## Which of the crystals of four elements meets the effective hole mass target

Among 13 crystals of four elements, one with an effective hole mass of 0.565 mₑ, within 0.060 mₑ, is sought. Each candidate gets its own LAK calculation in VASP. The crystal structures had been relaxed with PBEsol before these calculations.

Each candidate and its band gap, computed earlier:

| candidate | band gap (eV) |
|---|---|
| Mg2HfSnO6 (R3) | 4.419 |
| Li2TaNbO6 (R-3) | 3.482 |
| Y6ScGaN8 (P2/m) | 0.934 |
| AlIn6As2P5 (R3m) | 1.358 |
| Cs2Ge2I3Br3 (Cm) | 0.523 |
| Li6Sb2Se3S3 (P1) | 2.383 |
| Sc5GaIn2N8 (Cm) | 1.715 |
| LiLu4GaS8 (F-43m) | 1.312 |
| HfTiSn2O6 (Amm2) | 2.305 |
| YAl2InN4 (R3m) | 1.860 |
| Ga2In3As3P2 (Imm2) | 1.064 |
| Y2ZrHfO7 (Cm) | 4.821 |
| AlGa6InN8 (Cm) | 2.305 |

For crystals of four elements, earlier calculations found a larger effective hole mass mostly where the band gap is larger. The next candidate is picked on that basis.

Starting with Ga2In3As3P2: 0.181 mₑ. To raise the result, the next crystal has a larger band gap: YAl2InN4, at 1.860 eV. Its calculation gives 0.715 mₑ. A straight line through the last two results puts the target at a band gap of about 1.636 eV. Of those left, Sc5GaIn2N8 comes nearest (1.715 eV) and gives 0.807 mₑ. For Sc5GaIn2N8 the value moved away from the target, against the rule of thumb. The band gap alone does not decide, and the search continues. Since the value is too high, LiLu4GaS8 is tried next for its smaller band gap of 1.312 eV. It gives 0.607 mₑ. That matches the target of 0.565 mₑ within the tolerance. Search done after four runs.